We look for the biaxial strain in the (001) plane at which Si2SnC3 (I-4m2) has a density of 4.777 g/cm³, within 0.010 g/cm³, and run MACE-MPA-0+D3(BJ) calculations in MACE to find it. Only -2.4, -1.2, 0, +1.2 and +2.4 % are available as settings for the runs.

Our first run uses 0 % and returns 4.869 g/cm³. With the value too high, we turn to +2.4 %, because stretching a crystal usually lowers its density. This run gives 4.751 g/cm³. The runs at 0 % and +2.4 % enclose the target, so we pick +1.2 % between them and obtain 4.808 g/cm³. The search ends without a match. The neighbouring settings +1.2 % and +2.4 % bracket 4.777 g/cm³, yet both results miss the tolerance. +2.4 % comes closest at 4.751 g/cm³, and linear interpolation between the two puts the target at about +1.9 %.